## A crystal with a specified formation energy from among crystals that contain germanium

Calculations with GPAW 26.7.0 at the PW91 level were carried out candidate by candidate to find which of 10 crystals that contain germanium has a formation energy of 0.41 eV/atom within 0.10 eV/atom. From earlier calculations, the volume per atom is available for all candidates. These values are listed below.

```
candidate          volume per atom (Å³)
Ti4Al3Si4Ge (C2)                 15.399
SiGeO4 (I-4)                     15.909
GeO2 (rutile)                     9.742
MnNi2Ge (Heusler)                12.246
Co3IrSi3Ge (R3)                  12.064
TaSiGeC (R3m)                    17.036
ZrSiGeC (R3m)                    18.820
SiGePbC (R3m)                    20.468
ZrTaGe2 (P4/mmm)                 19.198
SiGeO4 (Cmmm)                     8.898
```

Since earlier results for crystals that contain germanium show that a larger volume per atom mostly goes with a higher formation energy, the candidates are chosen with this in mind.

A first calculation for SiGeO4 (I-4) gives −2.17 eV/atom.

Being too low, this led us to a candidate with a larger volume per atom, namely SiGePbC (20.468 Å³), for which the calculation gives 0.57 eV/atom.

A linear estimate from the last two results places the target near a volume per atom of 20.202 Å³. The closest remaining candidate is ZrTaGe2, with 19.198 Å³. It gives −0.33 eV/atom.

The search therefore concludes without finding a suitable crystal. According to the guiding rule and the values obtained so far, the volume per atom of the wanted crystal should lie between 19.198 Å³ and 20.468 Å³, but every untried candidate lies outside this window. The nearest value, 0.57 eV/atom, was found for SiGePbC.